Our goal is a surface energy of 0.927 J/m² for VO2 (P4_2/mnm), within 0.010 J/m², and the setting we can change is the thickness of a film with (100) faces. We find it by running r2SCAN calculations in VASP 6.6.1. It helps to know from the start that runs are possible only at 4.5, 6.8, 9.1 and 11.3 Å and at no setting in between.

To start, we run the calculation at 9.1 Å. It gives 0.749 J/m². We are too low so far. A single run does not show which way to go, so a second run at 4.5 Å is needed. It gives 0.921 J/m². That result lies within the tolerance, and we can stop here. The search took two runs.